For HfWO5 (Pm), the biaxial strain in the (010) plane is sought at which a density of 7.63 g/cm³ is obtained, with a tolerance of 0.02 g/cm³. All runs were carried out with PET-OMat-S in UPET 0.3.1. Only the settings -3, -2, -1 and 0 % could be sampled in the runs.

Starting at 0 %, the calculation yields 7.35 g/cm³. Because stretching a crystal usually lowers its density, and the current value is too low, the search was moved to -1 %. There, 7.49 g/cm³ was obtained.

Assuming a linear dependence between the last two points, the target would be reached at about -2.0 %. At -2 %, the nearest setting available, 7.64 g/cm³ is obtained. Since the deviation from 7.63 g/cm³ is within the tolerance, this setting was accepted and the search was terminated after three runs.